# Progress on adjusting pressure to bring the density of BN (P6_3/mmc) to a target value

We want to find the pressure at which the density of BN (P6_3/mmc) comes to 2.52 g/cm³, to within 0.03 g/cm³, using PBEsol calculations in the unnamed code. We can run the calculation at 0, 0.7, 1.5, 3, 5 and 10 GPa, but not at settings between these values.

The search begins at 0 GPa, with a result of 2.16 g/cm³. Our current value was too low. Physics helps here: pressure raises the density. That fixes the side of the next setting, 0.7 GPa, and the run there gave 2.26 g/cm³. Drawing a straight line through the last two results puts the target at roughly 2.52 GPa. The next run was therefore at 3 GPa, the nearest available setting, and gives 2.44 g/cm³. The last two runs define a straight line that crosses the target at about 4.02 GPa. At 5 GPa, the closest setting we can use, the result is 2.53 g/cm³. That meets the target of 2.52 g/cm³ within the tolerance, which ends the search after four runs.